## Crystals of space group I-42m: search for a crystal with the required net spin moment per atom

Among 11 crystals of space group I-42m, a crystal with a net spin moment per atom of 0.33 μB (tolerance 0.02 μB) was sought. Each candidate was calculated in turn with PBEsol in GPAW 26.7.0.

Earlier calculations had given the following values of density of states near the Fermi level for the candidates.

\begin{tabular}{lr}
\hline
candidate & DOS within 0.2 eV of the Fermi level (states/eV per atom) \\
\hline
ZrTl2NiTe4 & 0.893 \\
MnCu2PbS4 & 0.339 \\
FeAg2GeTe4 & 0.791 \\
SrRu2PbO6 & 0.559 \\
MnAg2GeTe4 & 0.379 \\
MnCu2SnTe4 & 0.283 \\
MnCu2SnSe4 & 0.216 \\
FeCu2SnS4 & 0.395 \\
InFe2AgTe4 & 0.883 \\
CoCu2SnS4 & 0.464 \\
MnAu2SnS4 & 0.248 \\
\hline
\end{tabular}

The choice was guided by earlier results for crystals of space group I-42m, among which a higher density of states near the Fermi level mostly went with a smaller net spin moment per atom.

MnCu2PbS4 was calculated first. Its net spin moment per atom came out at 0.38 μB. To bring the value down, a higher density of states near the Fermi level was needed. FeCu2SnS4, at 0.395 states/eV per atom, was calculated and returned 0.47 μB. With FeCu2SnS4, the value moved away from the target even though the density of states near the Fermi level suggested otherwise. The search continued with this in mind. Since the value exceeded the target, CoCu2SnS4 was chosen for its higher density of states near the Fermi level of 0.464 states/eV per atom. The result was 0.33 μB. The result met the target of 0.33 μB within the tolerance, so this was the crystal being sought.